## The density across crystals that contain lithium and how to locate a target value

Using VASP with PBE, we calculate the density of one candidate at a time until one of the 11 crystals that contain lithium comes within 0.2 g/cm³ of 16.7 g/cm³. Here are the candidates together with their known mean atomic mass.

| candidate | structure | mean atomic mass (u) |
|---|---|---|
| Li2Sn | I4_1/amd | 44.20 |
| LiSn2 | Pbam | 81.45 |
| Li3Sc | Cu3Au type | 16.44 |
| LiRe3 | P6_3/mmc | 141.39 |
| LiF | Pc | 12.97 |
| Li3H2 | P3 | 4.57 |
| Li2ZnO2 | P-1 | 22.25 |
| Li2Sc | P6/mmm | 19.61 |
| LiSe4 | P4/mmm | 64.56 |
| Li3Dy | Fm-3m | 45.83 |
| Li4C2F | P4/mmm | 10.11 |

Earlier results for crystals that contain lithium suggest a trend: a higher mean atomic mass usually comes with a higher density. The choice of candidates follows this trend. We start with Li2Sc. Its density is 1.7 g/cm³. We fell short, so next comes LiRe3, whose mean atomic mass of 141.39 u is higher. Its result is 16.8 g/cm³. That is within the tolerance, so this crystal is the one we wanted.